Selection of a crystal from crystals of three elements for a set band gap

The aim was to find which of 11 crystals of three elements had a band gap of 2.4 eV, within 0.1 eV. The band gap was calculated with HSE06 in VASP 6.6.1 for one candidate at a time. These calculations were performed on structures relaxed in advance with r2SCAN. The table below gives the known mean atomic mass of each candidate.

| candidate | mean atomic mass (u) |
|---|---|
| SnPb2Se3 (I4/mmm) | 128.3 |
| Zr2N2O (I4/mmm) | 45.3 |
| LuSc3N4 (P-43m) | 45.7 |
| Ga3AsP2 (P-4m2) | 57.7 |
| Zn3SiO (Imma) | 48.0 |
| ScBN2 (P3m1) | 20.9 |
| Ga2PN (Pmc2_1) | 46.1 |
| TaVO5 (P2/m) | 44.6 |
| SnPb5Se6 (P2/m) | 135.7 |
| Cu2GeTe3 (Imm2) | 97.1 |
| HfTiO4 (Pmmm) | 48.4 |

Earlier work on crystals of three elements had shown a general tendency for a higher mean atomic mass to accompany a smaller band gap, and the search followed this tendency.

1. Cu2GeTe3 was calculated first, and its band gap was found to be 0.0 eV.
2. As the value fell short of the target, the next candidate was ScBN2, whose mean atomic mass was lower at 20.9 u. The result was 2.4 eV.

With this result the search was complete, as the crystal met the target.